# The refractive index of crystals that contain aluminium: locating a crystal with a wanted value

The question is which of 12 crystals that contain aluminium has a refractive index of 2.105, within 0.030. It is answered by calculating the refractive index of the candidates one by one, with PBE+D3(BJ) in VASP 6.6.1. The table below gives the minimum direct gap for each candidate, as obtained in earlier calculations.

```
candidate  structure  minimum direct gap (eV)
AlPS4           I222                     2.56
AlHO2           Pnma                     5.88
AlBiO3           R3c                     2.98
AlBiO3          P4mm                     2.48
AlPS4           P222                     2.63
AlCl3           C2/m                     5.23
AlInS3            Cm                     1.93
ScAlO3           R3m                     3.14
AlHO2           Pnnm                     6.14
Al2SeS         P-6m2                     2.35
AlClO           Pmmn                     5.99
NbAlBr2N2         Pm                     1.96
```

From earlier results it is known that, for crystals that contain aluminium, the refractive index is mostly lower when the minimum direct gap is larger. This rule, which is limited to crystals that contain aluminium, is followed here.

The first candidate is Al2SeS, for which a refractive index of 2.522 is obtained. This result is too high, so a crystal with a larger minimum direct gap is chosen next: AlCl3, whose minimum direct gap is 5.23 eV. It gives 1.765. The result lies below the target. For this reason ScAlO3 is taken next, as its minimum direct gap is smaller (3.14 eV). A value of 2.044 is obtained. By a linear estimate through the last two points, a minimum direct gap of about 2.68 eV would be needed. Of the candidates not yet calculated, AlPS4 (P222) comes nearest, at 2.63 eV, and its result is 2.056. This result is too low, so a crystal with a smaller minimum direct gap is chosen next: AlBiO3 (P4mm), whose minimum direct gap is 2.48 eV. It gives 2.406. The result lies above the target. For this reason AlPS4 (I222) is taken next, as its minimum direct gap is larger (2.56 eV). A value of 2.106 is obtained. Since the result is close enough to the target, 2.105, this crystal is taken as the answer.